**Finding a crystal with a chosen longitudinal speed of sound among crystals of space group P3m1**

This search looks among 10 crystals of space group P3m1 for one whose longitudinal speed of sound is 7.028 km/s within 0.100 km/s, calculating candidates one by one with PBEsol in the unnamed plane-wave code.

The volume per atom of each candidate is known from earlier calculations and is listed in the following table.

```
candidate	volume per atom (Å³)
Al3CoNiRu	12.077
Al2GaN3	10.771
HfTiWC3	10.716
B3SbAsP	14.258
ZrNbSi	18.840
TiCuAg	14.917
TaWC	12.921
Cd4Hg2SeS5	25.459
TaNb2WC2	13.360
In6SbAs3P2	28.238
```

Among crystals of space group P3m1, a larger volume per atom has mostly gone with a lower longitudinal speed of sound in earlier results, which helped direct the search.

1. For the first candidate, TaNb2WC2, the calculation gives 6.104 km/s.
2. The value falls short of the target, so the next candidate has a smaller volume per atom. This is HfTiWC3, with 10.716 Å³, and it gives 7.092 km/s.

That places it within the tolerance, and the search concludes after two runs.